# Which share of Sb replaced by Bi gives the wanted volume per atom for GaSb (zinc blende)

Target: a volume per atom of 32.114 Å³ for GaSb (zinc blende), within 0.200 Å³. The setting to vary is the share of Sb replaced by Bi. All runs use HSE06 in the unnamed plane-wave code. Settings are fixed in advance. They are 0, 25, 50, 75 and 100 %, and runs are possible at these only.

The search starts at 50 %. The result is 30.445 Å³. The result lies below the target. A second setting is needed to see the trend. At 0 %, the value is 28.927 Å³. The value moved away from the target. So the search turns round, to 100 %. The result is 32.064 Å³. This lies within the tolerance. The search took three runs.